Selecting by shear modulus from a set of crystals that contain sodium

We look for a crystal with a shear modulus of 7.9 GPa, give or take 0.9 GPa, among 14 crystals that contain sodium. The calculations use SevenNet-0 in SevenNet and are done for one candidate at a time. From earlier calculations we already know the mean nearest-neighbour distance of every candidate. These values are collected in the following table.

| candidate | mean nearest-neighbour distance (Å) |
|---|---|
| NaLuRhSb (F-43m) | 2.942 |
| NaBi (P4/mmm) | 3.421 |
| Na6IBrO2 (P4/mmm) | 2.517 |
| KNaBi2O6 (R3) | 2.224 |
| Na3I2Cl (C2/c) | 3.017 |
| NaMgPt4 (P-6) | 2.809 |
| NaLi4Ag3S4 (P-43m) | 2.625 |
| Na2CuSi2O6 (P2_1/c) | 1.779 |
| Na5CuSb2 (R-3m) | 2.931 |
| Na3Ag2F5 (Immm) | 2.370 |
| ThNaCuS3 (Cmcm) | 2.519 |
| Na2Sn2O3 (R-3m) | 2.281 |
| Na4Ta3NbO12 (Im-3m) | 2.157 |
| NaBiSeS (Pmn2_1) | 2.868 |

For crystals that contain sodium, earlier results suggest that the shear modulus tends to be lower when the mean nearest-neighbour distance is larger. We let this guide the search. Our first choice is Na3Ag2F5, which gives 14.8 GPa. The result is above the target. The next candidate should have a larger mean nearest-neighbour distance, so we take Na6IBrO2 (2.517 Å) and obtain 22.2 GPa. This goes against our rule of thumb: Na6IBrO2 lies further from the target. Clearly the mean nearest-neighbour distance does not decide everything, and the search goes on. Since the value is too high, we look for a larger mean nearest-neighbour distance. NaMgPt4, at 2.809 Å, gives 30.6 GPa. Contrary to the rule of thumb, NaMgPt4 takes us further from the target. Other factors besides the mean nearest-neighbour distance must play a role, and we carry on. We are above the target, so we move to NaBi, with a larger mean nearest-neighbour distance of 3.421 Å. Its result is 7.7 GPa. That matches the target of 7.9 GPa, and the search is complete.